We look for the share of Na replaced by Rb that gives NaO3 (I4/mcm) a lattice parameter a of 8.337 Å, within 0.050 Å, using PBE calculations in VASP. The available runs cover 0, 25, 50, 75 and 100 % and nothing in between.

Starting from 100 %, the calculation gives 9.145 Å. An extreme setting was tried first, and the result was too high. The settings on the far side of it do not exist, so the search turns to 50 %. This run gives 8.644 Å. Treating the change between the last two runs as linear, we expect the target near 19 %. The run at 25 %, the nearest available, gives 8.337 Å. This result falls inside the tolerance, and the search stops here.